At which pressure does the shear modulus of SiC (wurtzite) reach 190.68 GPa, within 0.50 GPa? Calculations with PBEsol in Quantum ESPRESSO answer this. Values are available at 0, 5, 10 and 20 GPa. Other settings have no entries.

At 0 GPa, the first run gives 184.72 GPa. The first result, from an end setting, was too low. Settings on one side are all that is left. We try 10 GPa next. The result is 190.76 GPa. This meets the target of 190.68 GPa. The setting is 10 GPa, with 190.76 GPa. The search took two runs. An interpolation between the runs gives exactly 190.68 GPa at about 9.87 GPa.